### NaF (rock salt): setting the bulk modulus by share of F replaced by Br

The question is which share of F replaced by Br brings the bulk modulus of NaF (rock salt) to 47 GPa, within 1 GPa. Calculations with PBE in VASP answer it. The available settings are 0, 25, 50, 75 and 100 %. No others can be run.

The first run, at 100 %, gives 19 GPa. The first setting lay at the edge of the range. The resulting value was too low. The search could only continue in one direction. It continued with 50 %. The value there is 25 GPa. Right direction, too small a step. The next setting is 0 %. It yields 46 GPa. This meets the target of 47 GPa within the tolerance. The search stops after three runs.